Using SevenNet 0.13.0 at the SevenNet-l3i5 level, we calculate the transverse speed of sound of 10 crystals of two elements one at a time until a value of 1.469 km/s, within 0.070 km/s, is found. The mean nearest-neighbour distance of each candidate, known from earlier calculations, is listed below.

| candidate | mean nearest-neighbour distance (Å) |
|---|---|
| TaNb (CsCl type) | 2.8764 |
| CdO (rock salt) | 2.3932 |
| PtS (rock salt) | 2.5495 |
| RuSi (P2_13) | 2.3888 |
| PtW3 (Cu3Au type) | 2.8268 |
| MgAg (CsCl type) | 2.8888 |
| SnTe2 (Fd-3m) | 2.9859 |
| InSb (zinc blende) | 2.8774 |
| NiRu11 (Pmm2) | 2.6430 |
| GdP (rock salt) | 2.8638 |

Earlier results for crystals of two elements indicate that those with a larger mean nearest-neighbour distance mostly have a lower transverse speed of sound, and this trend guides the choice of candidates.

1. For the first candidate, PtW3, the calculated transverse speed of sound is 1.826 km/s.
2. With the value too high, a larger mean nearest-neighbour distance is sought, and SnTe2 (2.9859 Å) is selected. It returns 1.021 km/s.
3. A straight line through the last two results places the target at a mean nearest-neighbour distance of about 2.8974 Å. Of the remaining candidates, MgAg (2.8888 Å) comes closest and gives 1.496 km/s.

This crystal thus satisfies the target, and the search ends after three runs in total.